We screened 12 crystals of space group Pm for a density of 4.696 g/cm³, within 0.200 g/cm³, by calculating one candidate at a time with PBEsol in VASP 6.6.1.

The table below gives the known mean atomic mass of each candidate.

```
candidate     mean atomic mass (u)
TaNbSe3                     102.15
YAlN2                        35.98
Ti2TaNbSi8                   49.52
Si2Ge9C5                     48.12
Si3GeSn2N8                   36.17
MnAl5Co2NiPt                 56.15
Al7CoNi4Pt2                  62.34
LiAuH2O2                     39.65
Hf2Nb2Si3Ge                  87.46
Ti2PtMoSi4                   62.39
TiPt4Si3                    114.06
Cs2AsPH4O8                   31.48
```

Among crystals of space group Pm, a higher mean atomic mass had mostly gone with a higher density in earlier results, and this was used to select the next candidate.

We began with Cs2AsPH4O8, which gave 3.483 g/cm³. The result fell short of the target, so a candidate with a higher mean atomic mass was calculated next. For Si2Ge9C5, with 48.12 u, the result was 4.869 g/cm³. The search among crystals ended here, as this candidate matched the target within the tolerance.